At what biaxial strain in the (100) plane does Al2AsPO8 (P222) reach a minimum direct gap of 3.61 eV, within 0.01 eV? To find out, I run calculations with optB88-vdW in SIESTA. The crystal structures had been relaxed with PBE+D3(BJ) before these calculations. The setup allows runs at -2.4, -1.6, -0.8 and 0 %, with no settings in between or beyond these.

I start at -2.4 %, which gives 3.73 eV. The starting point was the extreme setting, and the value it produced was too high. Because no setting lies further out, the remaining candidates are all on one side. Running -0.8 % gives 3.65 eV.

Linearly, the last two runs point to about 0.00 %. The run at 0 %, as close as the settings allow, gives 3.61 eV. With this result inside the tolerance, the search is complete after three runs.